Matching a target Young's modulus within crystals that contain aluminium

Problem: from 12 crystals that contain aluminium, find a crystal with a Young's modulus of 141.1 GPa (tolerance 7.0 GPa). The Young's modulus is computed with PW91 in SIESTA 5.4.2 for one candidate at a time.

Earlier calculations have already determined the formation energy of each candidate. These values are listed here.

| candidate | structure | formation energy (eV/atom) |
|---|---|---|
| Al2NiRh | P4/mmm | -0.861 |
| Al3P2N | I-4m2 | -0.747 |
| AlInO3 | R3m | -2.289 |
| LuZnAlPd | F-43m | -0.650 |
| LiZnAlF6 | P312 | -3.137 |
| Al2CuAg | Imm2 | -0.068 |
| AlIn3BiAs3 | Amm2 | -0.182 |
| AlInBi2 | Amm2 | 0.091 |
| Al2NiRu | P4/mmm | -0.710 |
| AlIn2SbAs2 | I-4m2 | -0.260 |
| YAlIn2N4 | Cmmm | -0.714 |
| AlIn2SbP2 | I-4m2 | -0.263 |

For crystals that contain aluminium, earlier results suggest that a higher formation energy usually comes with a lower Young's modulus, so the choice follows that trend.

We start with AlInBi2, which gives 55.1 GPa. The last value is too low. Choosing a lower formation energy leads to Al3P2N, with a formation energy of -0.747 eV/atom, which gives 140.9 GPa. This crystal is the one sought, and the search ends.